The pressure is sought at which the density of Nb (bcc) reaches 8.763 g/cm³, within 0.010 g/cm³. This is answered by calculations with SCAN in GPAW 26.7.0. No settings other than 0, 2, 4 and 6 GPa can be used for the runs.

The first run is made at 4 GPa. It gives 8.855 g/cm³. The present value is too high. The side to search is set by a known relation: pressure raises the density. Accordingly 0 GPa is used. It yields 8.661 g/cm³.

The target is placed at about 2.1 GPa by a straight line through the last two runs. The run at 2 GPa, the nearest setting, gives 8.759 g/cm³. With this, the tolerance is met after three runs. No further runs are made.